**Finding the pressure that gives NiAg2Sn (Heusler) a chosen mean nearest-neighbour distance**

This search looks for the pressure that gives NiAg2Sn (Heusler) a mean nearest-neighbour distance of 2.705 Å, to within 0.003 Å. Each run is an LDA calculation in CP2K. Runs can be made at 0, 3, 6 and 12 GPa only.

The search starts at 0 GPa. This gives 2.744 Å.

So far the value was too high. The search moved to 6 GPa because pressure usually brings the atoms closer together. This run gave 2.706 Å.

The value is within the tolerance of the target, so the search stopped.